We look for the biaxial strain in the (110) plane that brings the density of ZrHfN2 (P4/nmm) to 10.61 g/cm³ within 0.03 g/cm³, calculating with PET-MAD-S 1.6 in UPET 0.3.1. Calculations are available only at the following settings: -3.6, -2.4, -1.2 and 0 %.

Starting at −2.4 %, the result is 10.82 g/cm³. The present result is too high, and stretching a crystal usually lowers its density. This points to 0 % as the next setting. There the value comes out at 10.39 g/cm³.

The last two runs, joined by a straight line, point to roughly −1.2 %. The closest setting that can be used is −1.2 %, and it yields 10.60 g/cm³. With this the target of 10.61 g/cm³ is met within the tolerance, and the search is complete.